The pressure at which the lattice parameter c of MgHgTe2 (I-42d) reaches 12.92 Å, within 0.01 Å, was sought by calculations at the r2SCAN level with the unnamed code. Runs are available at 0, 1, 2 and 3 GPa only.

A first calculation was made at 0 GPa, yielding 13.10 Å.
So far the result is too high. It is known that pressure usually shortens the lattice parameters. Accordingly, 1 GPa is chosen as the next setting, and 13.00 Å is obtained.
The last two results, joined by a straight line, place the target at about 1.8 GPa. At 2 GPa, the nearest setting available, 12.91 Å was obtained.
The tolerance is met, and the search is concluded with three runs in total.